Suppose we need the mean nearest-neighbour distance of ThSn3 (Cu3Au type) to be 3.2544 Å, within 0.0050 Å. Calculations with r2SCAN in VASP tell us which biaxial strain in the (001) plane achieves this. Calculations are available only at the following settings: -3, -2, -1 and 0 %.

A first calculation at 0 % yields 3.3547 Å. With the result too high, we can rely on a simple physical fact: stretching a crystal usually moves its atoms apart. The setting that this suggests next is -2 %, and it gives 3.2877 Å. A linear estimate from the last two points puts the target near -3.0 %, so we run at -3 %, the closest setting, and obtain 3.2541 Å. Since this agrees with 3.2544 Å within the tolerance, the search is complete after three runs.